Using PBE+D3(BJ) in SIESTA 5.4.2, we search 11 films that contain arsenic for one with an electron affinity of 3.758 eV, allowing a deviation of 0.040 eV. Candidates are calculated one at a time. For the structure relaxation, PBEsol was used, which is not the method behind the values shown here.

Earlier calculations give the band gap for every candidate, as shown in the following table.

```
candidate	crystal structure	film	band gap (eV)
AlGa2As3(100)	Imm2	8.1 Å	1.099
Al4AsP3(010)	Cm	9.8 Å	0.896
Al5Sb4As(11-20)	R3m	8.6 Å	0.766
Al2GaIn2As5(11-20)	R3m	4.1 Å	1.777
Al4Ga2Sb3As3(11-20)	–	9 Å, As at the surface	0.852
GaAlAs2(11-20)	P3m1	8.0 Å	1.509
In2AsP(110)	I-42d	8.5 Å	1.245
Ga2AsP(11-20)	P3m1	7.8 Å	1.621
Al5As2P3(100)	Imm2	5.9 Å	0.254
Cd2AsBr(11-20)	P3m1	4.4 Å	2.086
In6SbAs2P3(10-10)	P31m	19.2 Å	0.671
```

We can narrow the search with a trend seen in earlier results for films that contain arsenic: those with a larger band gap mostly have a smaller electron affinity.

First, we calculate Al4AsP3(010). The result is 4.521 eV. Too high. The next choice is Al2GaIn2As5(11-20), with a larger band gap of 1.777 eV, and it yields 3.496 eV. Drawing a straight line through the previous two points, the target should be near a band gap of 1.552 eV. The nearest remaining candidate is GaAlAs2(11-20), at 1.509 eV, which gives 3.766 eV. This crystal is the one we were looking for, so the search ends after three runs.